Screening films with (010) faces for a given electron affinity

We search 11 films with (010) faces for an electron affinity of 1.5 eV, within 0.1 eV. Each candidate is calculated in turn with revPBE in GPAW. A separate relaxation with PBE gave the crystal structures used here.

Earlier calculations give the band gap of each candidate. The table lists these values.

```
candidate      crystal structure                    film  band gap (eV)
ZrO2(010)                      –  8 Å, Zr at the surface          1.995
Zr2TiO6(010)                   –  8 Å, Ti at the surface          2.344
Ge2TeS(010)                   Cm                  12.1 Å          1.015
AlGaInP3(010)                 Cm                   8.0 Å          1.498
Si2GeSn3(010)               Imm2         8.6 Å, H-capped          0.293
Ta2O5(010)                  Pmmn                  13.1 Å          0.884
AlGa2N3(010)                Imm2                   4.8 Å          1.330
Zr2HfO6(010)                   –  8 Å, Hf at the surface          1.947
AlIn3P4(010)                  Cm                   6.2 Å          0.778
Zr2SnO6(010)                   –  8 Å, Sn at the surface          1.724
ZrTiO4(010)             P2_12_12                  10.3 Å          2.849
```

In earlier results for films with (010) faces, the band gap and the electron affinity mostly move in opposite directions. A larger band gap thus points to a smaller electron affinity. This guides the choice.

1. The first candidate is Zr2HfO6(010). Its electron affinity comes out at 1.8 eV.
2. This is too high. So a crystal with a larger band gap is next: ZrO2(010), with a band gap of 1.995 eV. It gives 1.5 eV.

With 1.5 eV, ZrO2(010) meets the target. The search ends after two runs.